Question: which of 11 crystals with the rock-salt structure has an elastic constant C12 of 55 GPa, within 2 GPa? The elastic constant C12 is calculated one candidate at a time with PBEsol in VASP. The table lists the mean nearest-neighbour distance of each candidate, taken from earlier calculations.

| candidate | mean nearest-neighbour distance (Å) |
|---|---|
| CuSe | 2.5259 |
| EuSe | 2.9806 |
| GdS | 2.7616 |
| TiB | 2.2451 |
| ThS | 2.8279 |
| LiBr | 2.7049 |
| VS | 2.4087 |
| CoO | 2.0793 |
| ScBi | 2.9705 |
| YP | 2.8016 |
| RbI | 3.6500 |

The choice of candidates follows a trend seen earlier for crystals with the rock-salt structure. Those with a larger mean nearest-neighbour distance mostly have a lower elastic constant C12.

The search starts at ScBi, which gives an elastic constant C12 of 23 GPa. Too low, so a crystal with a smaller mean nearest-neighbour distance is next: LiBr (mean nearest-neighbour distance 2.7049 Å). It gives 17 GPa. LiBr went the wrong way despite its mean nearest-neighbour distance, so the mean nearest-neighbour distance alone does not decide. Continuing. To bring the value up, TiB is chosen for its smaller mean nearest-neighbour distance (2.2451 Å). Result: 55 GPa. The result is close enough to 55 GPa, and the search ends with this crystal.